The aim is to find the biaxial strain in the (001) plane at which the band gap of Ge2SiN4 (P2_1/m) reaches 2.88 eV, to within 0.03 eV. Calculations with LDA in GPAW 26.7.0 are used for this. The choice of setting is confined to 0, +1, +2 and +3 %.

The first run, at 0 %, gives 3.12 eV. The first run used a setting at one end of the available range, and its value was too high. Only settings on one side therefore remain, and the next is +2 %, which gives 2.81 eV. With the target bracketed by 0 % and +2 %, the next run is at +1 %, which gives 2.98 eV. No setting meets the target. +1 % and +2 % are neighbours, and 2.88 eV lies between their results, but neither is within the tolerance. The closest is +2 %, at 2.81 eV. A straight line between the two reaches 2.88 eV at about +1.6 %.